Which strain along [001] under uniaxial stress brings the density of Rh (fcc) to a set value?

At which strain along [001] under uniaxial stress does the density of Rh (fcc) reach 12.962 g/cm³, within 0.007 g/cm³? You answer this with LDA calculations in Quantum ESPRESSO 7.5. You can run the calculation only at -3, -2, -1 and 0 %.

You start at 0 % and obtain 12.873 g/cm³. So far the result is too low. We know that stretching a crystal usually lowers its density. This tells us which side to search, and the next run uses -1 %, which gives 12.919 g/cm³.

A straight line through the two latest points meets the target at roughly -1.9 %. At -2 %, the nearest setting, the result is 12.964 g/cm³. The value is within the tolerance, and the search ends after three runs.